We seek the pressure for which the lattice parameter a of Sb (Pm-3m) equals 3.0971 Å within 0.0020 Å. The calculations are done with PBE using ABINIT 10.8.3. Calculations could be carried out at 0, 0.5, 1 and 1.5 GPa and at no other settings.

At 0.5 GPa, the calculation yields 3.1022 Å. The value obtained so far is too high. Since pressure usually shortens the lattice parameters, the search moves to 1.5 GPa. This run gives 3.0843 Å.

The last two runs suggest, on a straight line, a setting of about 0.78 GPa. The closest available choice is 1 GPa, which gives 3.0930 Å. The target of 3.0971 Å is not reached within the tolerance by any available setting. It lies between the results of the neighbouring settings 0.5 GPa and 1 GPa. The nearer result is 3.0930 Å, obtained with 1 GPa. A linear estimate places the target at about 0.78 GPa.